The search looks among 11 crystals that contain fluorine for one with a band gap of 1.38 eV, within 0.30 eV. Candidates are calculated one by one with PBE in ABINIT 10.8.3.

For each candidate, the formation energy is known from earlier calculations:

| candidate | formation energy (eV/atom) |
|---|---|
| TiInF4 (P-43m) | −2.59 |
| SrCuF3 (P2/m) | −2.67 |
| Ag2ClF (P4/mmm) | −0.68 |
| ScCuF4 (R-3m) | −2.76 |
| LiZnF3 (cubic perovskite) | −2.36 |
| K4LiAlF8 (C2/m) | −3.03 |
| CaF2 (Pnma) | −3.92 |
| CaF2 (fluorite) | −3.97 |
| Sr2NF (R-3m) | −1.89 |
| CsPbF3 (cubic perovskite) | −2.55 |
| LiInF4 (R-3m) | −2.54 |

Among crystals that contain fluorine, a higher formation energy has mostly gone with a smaller band gap in earlier results. The search uses this to pick the next candidate.

The first candidate is Ag2ClF, with a band gap of 0.34 eV.

Since the value is below the target, Sr2NF is chosen for its lower formation energy of −1.89 eV/atom. Its result is 1.47 eV.

This is the crystal sought. The search took two runs.